### Finding the biaxial strain in the (001) plane that gives HfNb2Pb3O9 (Cmmm) the wanted mean nearest-neighbour distance

Our goal here: a mean nearest-neighbour distance of 2.206 Å for HfNb2Pb3O9 (Cmmm), within 0.002 Å, by choosing the right biaxial strain in the (001) plane. All runs are done with r2SCAN in VASP. The available settings are -2.4, -1.2, 0, +1.2 and +2.4 %. Nothing in between can be computed.

We start at 0 % and get 2.194 Å. We know that stretching a crystal usually moves its atoms apart. With the current value too low, that points towards +2.4 %, and the run there gives 2.212 Å. Drawing a straight line through the last two results, the target lies near +1.6 %. The nearest available setting, +1.2 %, gives 2.206 Å. This value is close enough to the target, and we stop after three runs.